## Strain along [0001] under uniaxial stress and the basal-plane product of resistivity and mean free path of PdTe (NiAs type)

This section determines the strain along [0001] under uniaxial stress at which the basal-plane product of resistivity and mean free path of PdTe (NiAs type) reaches 11.264 ×10⁻¹⁶ Ω m², within 0.030 ×10⁻¹⁶ Ω m². The question is answered by calculations with PBEsol in Quantum ESPRESSO. Only the settings -3.6, -2.4, -1.2 and 0 % are accessible to calculation.

An initial calculation at -1.2 % yields 11.475 ×10⁻¹⁶ Ω m². The value exceeds the target, but one run gives no indication of the direction to take. A second run at -3.6 % gives 11.007 ×10⁻¹⁶ Ω m². According to a linear estimate from the last two runs, the target lies at about -2.3 %. The calculation is carried out at -2.4 %, the nearest available setting, and produces 11.267 ×10⁻¹⁶ Ω m². The target is thereby reached within the tolerance, and the search closes after three runs.